For K2LuAgCl6 (Fm-3m), the volume per atom is to be brought to 27.54 Å³, within 0.10 Å³, by choice of pressure. Each run is a calculation with PBE+D3(BJ) in VASP. Runs can be carried out at 0, 1, 2 and 4 GPa and at no other setting.

First run: 0 GPa, result 28.40 Å³. With the value too high, the next setting is chosen on the side indicated by physics: pressure lowers the volume per atom. This gives 1 GPa, with the result 27.56 Å³. The result lies within the tolerance, and the search stops here, after two runs.